### A search among crystals of three elements for a chosen bulk modulus

We search 8 crystals of three elements for a crystal whose bulk modulus is 36 GPa to within 3 GPa. Each candidate is calculated separately with RPBE, using the unnamed code.

The following table collects the mean nearest-neighbour distance of the candidates, as obtained in earlier calculations.

| candidate | structure | mean nearest-neighbour distance (Å) |
|---|---|---|
| Mg3GaP | Pm-3m | 2.6716 |
| Mg3GaN | Pm-3m | 2.3520 |
| Al2NiRu | P4/mmm | 2.5767 |
| CdHg2S3 | P3m1 | 2.6181 |
| ZrTiH2 | Pmmm | 1.9417 |
| CdHg2Te3 | P3m1 | 2.9176 |
| Mg3GaC | Pm-3m | 2.4131 |
| CdHg2Se3 | P3m1 | 2.7379 |

The choice is guided by earlier results for crystals of three elements, in which a larger mean nearest-neighbour distance mostly goes with a lower bulk modulus.

1. Starting with CdHg2Te3, we obtain 29 GPa.
2. Because the last result is too low, the next choice is CdHg2Se3, a crystal with a smaller mean nearest-neighbour distance (2.7379 Å). It gives 37 GPa.

That is within the tolerance, so the search ends with this crystal.